At which pressure does the density of NbCo2 (P6_3/mmc) reach 9.441 g/cm³, within 0.040 g/cm³? This is answered with PET-OMat-S calculations in UPET. Only the following settings can be run: 0, 5, 10 and 20 GPa.

At 20 GPa the result is 9.967 g/cm³.

Current value: too high. Because pressure raises the density, the search moves toward 5 GPa. Result: 9.425 g/cm³.

This is within the tolerance, so the search stops here.